### Matching a target minimum optical phonon frequency within a set of crystals that contain cadmium

The question addressed is which of 11 crystals that contain cadmium reaches a minimum optical phonon frequency of 47 cm⁻¹, within 3 cm⁻¹. The minimum optical phonon frequency is obtained candidate by candidate from CHGNet 0.3.0+D3(BJ) calculations in the chgnet package.

The candidates and their volume per atom, as known from earlier calculations, are given in the table below.

| candidate | structure | volume per atom (Å³) |
|---|---|---|
| Cd2SnO4 | Pbam | 12.96 |
| ZnCdTe2 | P3m1 | 31.15 |
| CdZnS2 | P3m1 | 22.15 |
| CdHgS2 | P-4m2 | 25.62 |
| CdS | wurtzite | 25.30 |
| ZnCdSeS | P3m1 | 23.89 |
| CdSnO2 | P4mm | 15.82 |
| Cd2SeS | P-4m2 | 26.89 |
| ZnCdSe2 | P3m1 | 25.46 |
| Cd2TeSe | P-4m2 | 31.60 |
| Mg2CdN2 | P-3m1 | 12.47 |

Since earlier results for crystals that contain cadmium show a lower minimum optical phonon frequency mostly where the volume per atom is larger, the candidates are chosen with this in view.

The search begins with Cd2SnO4, which gives 60 cm⁻¹. Since the result is too high, the search moves to a larger volume per atom. The candidate CdSnO2, whose volume per atom is 15.82 Å³, gives 86 cm⁻¹. Contrary to expectation, the result for CdSnO2 moves away from the target. Since the volume per atom does not account for everything, the search is continued. Since the result is too high, the search moves to a larger volume per atom. The candidate CdS, whose volume per atom is 25.30 Å³, gives 63 cm⁻¹. This is too high, so a crystal with a larger volume per atom is taken next. The choice is Cd2SeS, with a volume per atom of 26.89 Å³, and it gives 49 cm⁻¹. Accordingly, this is the crystal sought, and the search is concluded.